Maximum zone-centre phonon frequency without LO shift of Al2AsP (R3m) as a function of biaxial strain in the (0001) plane

The goal is a maximum zone-centre phonon frequency without LO shift of 418.3 cm⁻¹ for Al2AsP (R3m), within 0.4 cm⁻¹. The setting varied is the biaxial strain in the (0001) plane. Calculations use PBEsol in VASP 6.6.1. The available settings are limited to -1, -0.5, 0, +0.5 and +1 %.

At 0 %, the first run gives 416.3 cm⁻¹. The target is higher than this result. A second point is needed to find the direction. At -0.5 %, the value is 418.2 cm⁻¹. The result is close enough to the target. The search finishes after two runs.